We search 12 crystals of three elements for a density of 4.8 g/cm³, within 0.3 g/cm³, running PBEsol in VASP on a single candidate at each step. We already know the mean atomic mass of each candidate. The values follow.

| candidate | structure | mean atomic mass (u) |
|---|---|---|
| WSiO5 | Amm2 | 41.7 |
| LuWAs3 | R-3c | 116.7 |
| TaNb2Ru9 | P-3m1 | 106.4 |
| ZnCd3P8 | C222 | 54.2 |
| Mn2CoAu | P4/mmm | 91.4 |
| CdPbSe2 | P6_3mc | 119.4 |
| Si4GeC3 | Amm2 | 27.6 |
| TiCu2O4 | spinel | 34.1 |
| Ag2BrCl | R-3m | 82.8 |
| Co2Ru3Si10 | I4/mmm | 46.8 |
| SrCo2As2 | I4/mmm | 71.1 |
| LaAlO3 | P-6m2 | 42.8 |

The search draws on earlier results for crystals of three elements, which show that a higher mean atomic mass mostly comes with a higher density.

The search begins with WSiO5. Its density comes out at 6.0 g/cm³. The result lies above the target. We move to a lower mean atomic mass and take Si4GeC3 (27.6 u), which yields 3.7 g/cm³. A straight line through the last two results puts the target at a mean atomic mass of about 34.3 u. Of the remaining candidates, TiCu2O4 comes nearest (34.1 u) and gives 5.5 g/cm³. After three runs, the search stops without a crystal that meets the target of 4.8 g/cm³. The trend in the results and the guiding rule point to mean atomic mass between 27.6 u and 34.1 u. No remaining candidate lies in that interval. TiCu2O4 comes closest, with 5.5 g/cm³.